# Pressure as a control on the mean nearest-neighbour distance of Si4Ge2Sn3C5 (Cm)

For Si4Ge2Sn3C5 (Cm), the question is which pressure yields a mean nearest-neighbour distance of 2.043 Å within 0.001 Å. Calculations with PET-OMat-S, carried out in UPET 0.3.1, provide the answer. No settings other than 0, 1.5, 3 and 4.5 GPa were considered in the runs.

At 0 GPa, the initial run returns 2.053 Å.
The current value is too high, and the physics offers a clear guide here: pressure usually brings the atoms closer together. Following this, the search turns to 1.5 GPa, where the value is 2.043 Å.
That result is close enough to the target, so no further runs are needed. In total the search took two runs.